Films with (110) faces screened for electron affinity

I used PBE in GPAW to find which of 10 films with (110) faces reaches an electron affinity of 4.00 eV. The tolerance was 0.20 eV, and each run covered one candidate. The geometries come from an earlier relaxation with PBEsol. That is not the method behind the values here. Each candidate's band gap is known from earlier calculations, as follows:

| candidate | crystal structure | film | band gap (eV) |
|---|---|---|---|
| TiSnS4(110) | Imma | 12.5 Å | 0.5 |
| KBiS2(110) | P4/mmm | 17.8 Å | 0.2 |
| Cd2As2O7(110) | C2/m | 16.4 Å | 1.8 |
| B3P2N(110) | – | 10 Å, N at the surface | 0.7 |
| Si2Ge(110) | C2/m | 11.1 Å, H-capped | 1.3 |
| TiO2(110) | P4_2/mnm | 13.0 Å | 2.1 |
| MgSiN2(110) | – | 10 Å, Mg at the surface | 2.7 |
| InAs(110) | zinc blende | 12.9 Å | 0.6 |
| C(110) | diamond | 3.8 Å, H-capped | 2.7 |
| CsCl(110) | rock salt | 7.3 Å | 3.9 |

Earlier results tell us something about films with (110) faces. When the band gap is larger, the electron affinity is mostly smaller. I relied on that.

The search began with C(110). That gives 1.11 eV. The value is too low. Next came TiSnS4(110), with a smaller band gap of 0.5 eV. That gives 5.49 eV. A straight line through the last two points suggests a band gap of about 1.2 eV. So I took Si2Ge(110), at 1.3 eV, the closest remaining match. That gives 3.40 eV. The last two results, on a straight line, reach the target at a band gap near 1.1 eV. Among the candidates left, B3P2N(110) is nearest with 0.7 eV. It comes out at 4.05 eV. This is the one. The search among the crystals stops here.